## Search for a target substitution energy among phosphorus-doped crystals that contain sulfur

The aim is to find which of 14 phosphorus-doped crystals that contain sulfur has a substitution energy of 1.8 eV, within 0.1 eV. The substitution energy is calculated with MACE-MPA-0 in MACE, one candidate at a time.

Values of the change in volume per atom for the candidates are known from earlier calculations and are collected below.

| candidate | crystal structure | defect | change in volume (%) |
|---|---|---|---|
| Ta5AuS | F-43m | P-doped, cell of 28 atoms | 0.03 |
| CuAsS | Pnma | P-doped, cell of 48 atoms | -0.71 |
| CdHgS2 | Pna2_1 | P-doped, cell of 32 atoms | 0.11 |
| Zn5HgSeS5 | P3m1 | P-doped, cell of 48 atoms | 0.42 |
| Zn2Cd3Se2S3 | Cm | P-doped, cell of 30 atoms | 0.33 |
| ZrSn3S8 | R-3m | P-doped, cell of 24 atoms | 1.08 |
| HfTiS4 | Pc | P-doped, cell of 24 atoms | 0.31 |
| ScS | rock salt | P-doped, cell of 32 atoms | 0.43 |
| Cd5S4O | I-4m2 | P-doped, cell of 30 atoms | 0.30 |
| NiS2 | Pa-3 | P-doped, cell of 24 atoms | -0.08 |
| CuS | P6_3/mmc | P-doped, cell of 36 atoms | -0.07 |
| CsLaS2 | R-3m | P-doped, cell of 28 atoms | 0.90 |
| CoS2 | Pa-3 | P-doped, cell of 24 atoms | 0.18 |
| Zn5TeSe2S2 | Imm2 | P-doped, cell of 30 atoms | -0.58 |

The choice is guided by earlier results for phosphorus-doped crystals that contain sulfur, in which a larger change in volume per atom was mostly accompanied by a higher substitution energy.

For the first candidate, P-doped CdHgS2, the calculated substitution energy is 1.1 eV.

Because the last result is too low, the search moves to a crystal with a larger change in volume per atom, namely P-doped ScS (0.43 %). The result is 0.4 eV.

The calculation for P-doped ScS does not follow the expected trend and takes the result further from the target. This indicates that more than the change in volume per atom is involved, and the search carries on. Since the result is below the target, a crystal with a larger change in volume per atom is chosen next. This is P-doped ZrSn3S8, whose change in volume per atom is 1.08 %, and its result is 1.7 eV.

This crystal meets the target of 1.8 eV within the tolerance, and the search ends after three runs.